## Finding the biaxial strain in the (100) plane at which CdSiAs2 (I-42d) reaches a target band gap

Calculations with r2SCAN in the unnamed plane-wave code are used to find the biaxial strain in the (100) plane that brings the band gap of CdSiAs2 (I-42d) to 1.025 eV, within 0.009 eV. Calculations can be done at -1, 0, +1 and +2 % and at no other setting.

At 0 %, the first run gives 1.089 eV. The value is too high. Since a single run does not show the direction, a second one follows at +2 % and gives 0.968 eV. A linear estimate from the last two runs puts the target at about +1.1 %. The nearest available setting, +1 %, gives 1.030 eV. This agrees with 1.025 eV to within the tolerance, and the search is complete.